We searched for the share of Ca replaced by Sr at which the Young's modulus of Ca3AsBr3 (Pm-3m) equals 54.5 GPa to within 0.5 GPa. All runs used r2SCAN as implemented in VASP. No setting other than 0, 33.3, 66.7 and 100 % is accessible to the calculations.

At 100 %, the first calculation gave 51.6 GPa. The search began at an extreme setting. That run gave a value below the target. All remaining candidates therefore lie on one side. The next run, at 33.3 %, gives 57.8 GPa. From the last two runs, a linear estimate puts the target at about 69 %. The run at the nearest setting, 66.7 %, yielded 54.2 GPa. This lies within the tolerance of the target value. No further runs are needed.